We want the strain along [001] under uniaxial stress at which Ba2SnO4 (I4/mmm) has a volume per atom of 17.108 Å³, to within 0.009 Å³, and we find it with PET-OMat-S calculations in UPET 0.3.1. Results can be obtained for -0.8, 0, +0.8 and +1.6 % and nothing in between.

The search opens at +1.6 %, with a result of 17.234 Å³. Physics gives a clear hint here, since stretching a crystal usually gives it more volume. As the value so far is too high, the next step is 0 %, which yields 17.111 Å³. That is within the tolerance, so the search ends here after two runs.